# Li2SiPb (P6_3/mmc): the pressure at which a target mean nearest-neighbour distance is reached

Sought is the pressure at which Li2SiPb (P6_3/mmc) has a mean nearest-neighbour distance of 2.849 Å (within 0.003 Å). Calculations with PW91 in SIESTA are used for this. Runs may be carried out at 0, 0.5, 1 and 2 GPa, and at no other settings.

A first run at 0 GPa gives 2.865 Å.

Because pressure usually brings the atoms closer together, a value that is too high indicates on which side the next setting should lie. The setting 0.5 GPa was taken and yielded 2.848 Å. Since the tolerance is satisfied, the search stops at this point, after two runs.